Among 14 crystals of space group I4/m, one is sought whose longitudinal speed of sound equals 4.6 km/s, to within 0.2 km/s. Candidates are calculated one after another with MACE-MPA-0, using MACE 0.3.16.

The table below lists the mean nearest-neighbour distance of every candidate, taken from earlier calculations.

```
candidate,mean nearest-neighbour distance (Å)
Pd4Mo,2.75
Sr2TiIrS6,2.53
Mg4ZnS5,2.58
Ti5CN4,2.11
ZnCd4O5,2.25
ZrHf4N5,2.24
BaPt4Si4,2.53
Sc4AlN5,2.17
Mg4ZnO5,2.12
Fe4Ni,2.47
Ba4CaO5,2.59
Zr4HfN5,2.27
Au4TeSe5,2.75
Hf5CN4,2.25
```

Prior results for crystals of space group I4/m suggest that the longitudinal speed of sound is mostly lower where the mean nearest-neighbour distance is larger, and the search makes use of this relation.

For Au4TeSe5, the first candidate, the longitudinal speed of sound is found to be 3.4 km/s. Since the value falls short of the target, the search turns to a crystal with a smaller mean nearest-neighbour distance, namely Ba4CaO5 (2.59 Å). The result is 4.6 km/s. Accordingly, this is the crystal sought, and no further candidates need to be examined.